Search over the strain along [100] under uniaxial stress for Ba2TaRuO6 (P4/mmm), target volume per atom 13.371 Å³, tolerance 0.008 Å³. Method r2SCAN, program VASP 6.6.1. Available settings for the runs: -3, -2, -1 and 0 %. No other values can be run.

First run at 0 %: 13.437 Å³. Current value: too high. Since stretching a crystal usually gives it more volume, the next setting is -1 %. Result: 13.370 Å³.

The target was 13.371 Å³, and this result is within tolerance. Done. Interpolation between runs puts exactly 13.371 Å³ at about -0.99 %.